Target: a mean nearest-neighbour distance of 2.9374 Å (tolerance 0.0007 Å) for AlSn (WC type), adjusted through the strain along [0001] under uniaxial stress. Method: PBE, VASP 6.6.1. Within this data set, the setting takes the values -4.5, -3, -1.5 and 0 % only.

The search starts at -3 %, with a result of 2.9357 Å. Because stretching a crystal usually moves its atoms apart and the present value is too low, setting -1.5 % was taken next. It gave 2.9378 Å. The deviation from the target of 2.9374 Å is within the tolerance, and the search ends after two runs. The setting that would give exactly 2.9374 Å, interpolated between the runs, is about -1.79 %.